### An effective hole mass target and a screen of crystals that contain strontium

Among 9 crystals that contain strontium, which one reaches an effective hole mass of 3.4 mₑ, within 0.1 mₑ? Candidates are calculated one by one with r2SCAN in VASP. Here is the band gap for each candidate, taken from earlier calculations:

| candidate | band gap (eV) |
|---|---|
| Sr3Sn2O7 (I4/mmm) | 3.0 |
| SrP2C (R-3m) | 1.2 |
| SrTlI3 (Cmcm) | 3.8 |
| BaSrCdP2 (Cmc2_1) | 1.3 |
| SrSe2 (I4/mmm) | 1.0 |
| Ba2SrZr2SnO9 (Cmmm) | 4.2 |
| SrSn3Te4 (Pm-3m) | 0.4 |
| NaSrIn3P4 (P-43m) | 0.6 |
| Sr2Si (Pnma) | 0.6 |

Among crystals that contain strontium, a larger band gap mostly goes with a larger effective hole mass, at least in earlier results. That is a useful guide here. I began with NaSrIn3P4 and got an effective hole mass of 0.3 mₑ. To bring the value up, SrTlI3 is next, as its band gap is larger (3.8 eV). The result is 3.4 mₑ. Close enough: this is the crystal that was wanted.